# Finding the strain along [0001] under uniaxial stress that gives InB2N3 (P3m1) a target mean nearest-neighbour distance

We determine the strain along [0001] under uniaxial stress at which the mean nearest-neighbour distance of InB2N3 (P3m1) reaches 1.611 Å within 0.001 Å, using PET-MAD-S 1.6+D3(BJ) calculations in UPET 0.3.1. Runs are available at -3.6, -2.4, -1.2 and 0 % and at no intermediate values.

A first calculation at 0 % returns 1.619 Å. Physical reasoning sets the next step: stretching a crystal usually moves its atoms apart. As the value is too high, the search continues at -2.4 % and obtains 1.604 Å.

From a straight line through the two latest results, the target lies near -1.3 %. We use -1.2 %, the closest setting, and obtain 1.612 Å. This value is within the tolerance, and the search stops here after three runs.